A crystal with the wanted density among crystals that contain phosphorus

The question is which of 10 crystals that contain phosphorus has a density of 10.295 g/cm³, within 0.200 g/cm³. I calculate the density with PET-OMAD-S in UPET 0.3.1, one candidate at a time. For each candidate, the mean atomic mass is already known. The table gives it.

```
candidate         mean atomic mass (u)
Ga3AsPN (Imm2)                   54.85
Lu4Sb2AsP (P2/m)                131.16
Ga5Sb4P (R3m)                    86.66
Sc5PN4 (C2/m)                    31.18
Lu3InP (Pm-3m)                  134.14
GaIn2P3 (I-4m2)                  65.38
Ta5P6 (P6_3/mcm)                 99.14
Mg2GeSnP4 (I-4)                  45.48
MoP (P6_3/mmc)                   63.46
Al4Sb2AsP (Pmm2)                 57.17
```

I let earlier results for crystals that contain phosphorus guide the choice. In those, the density is mostly higher where the mean atomic mass is higher.

My first calculation is for MoP and gives 7.476 g/cm³. Since the result lies below the target, I pick Ta5P6, whose mean atomic mass is higher at 99.14 u. It gives 10.197 g/cm³. It falls within the tolerance, so this crystal is the one, found after two runs.